# Minimum direct gap as a selection criterion for films that contain lead

Which of 11 films that contain lead has a minimum direct gap of 0.378 eV, within 0.050 eV? The minimum direct gap is calculated with PBE in VASP, one candidate at a time.

For each candidate, the table lists the mean nearest-neighbour distance obtained in earlier calculations.

| candidate | crystal structure | film | mean nearest-neighbour distance (Å) |
|---|---|---|---|
| Pb4SeS3(10-10) | R-3m | 4.9 Å | 2.78 |
| SnPbTe2(110) | P4/mmm | 16.2 Å | 3.14 |
| PbS(001) | rock salt | 6.0 Å | 2.69 |
| Pb6SeS5(010) | C2/m | 12.8 Å | 2.79 |
| Si3Pb2C5(100) | C2 | 11.2 Å | 1.92 |
| Pb2O3(010) | P2_1/c | 8.6 Å | 2.17 |
| Mg2Pb(110) | antifluorite | 4.9 Å | 2.99 |
| Pb3Se2S(001) | Immm | 13.0 Å | 2.87 |
| Sn4PbSe5(100) | I4/mmm | 8.6 Å | 2.82 |
| MgPbSeS(11-20) | R3m | 4.0 Å | 2.54 |
| PbTe(110) | rock salt | 4.6 Å | 3.06 |

For films that contain lead, earlier results suggest that a larger mean nearest-neighbour distance usually comes with a smaller minimum direct gap, so the choice follows that trend. We start with Pb3Se2S(001), which gives 0.978 eV. The last value is too high. Choosing a larger mean nearest-neighbour distance leads to SnPbTe2(110), with a mean nearest-neighbour distance of 3.14 Å, which gives 0.348 eV. Its result lies within the tolerance, so this is the crystal that was looked for.